This search asks which biaxial strain in the (0001) plane gives MgMoN2 (P6_3/mmc) a minimum direct gap of 1.77 eV, with a tolerance of 0.01 eV. The answer comes from a series of calculations with LDA in GPAW. The structures used here were not relaxed with the same method but had been relaxed beforehand with PBEsol. Only -2, -1, 0, +1 and +2 % are available as settings for the runs, and any answer must be chosen from among them.

We begin with a first run at -1 %, which gives 1.69 eV.
So far the result is too low. With only one point we do not know which way the setting should move, so a second run at 0 % follows, giving 1.61 eV.
Using a straight line through the last two points, we estimate that the target lies at about -2.0 %. The run at -2 %, the nearest available setting, yields 1.78 eV.
This is close enough to 1.77 eV to count as a match, so no further runs are needed. In total we made three runs.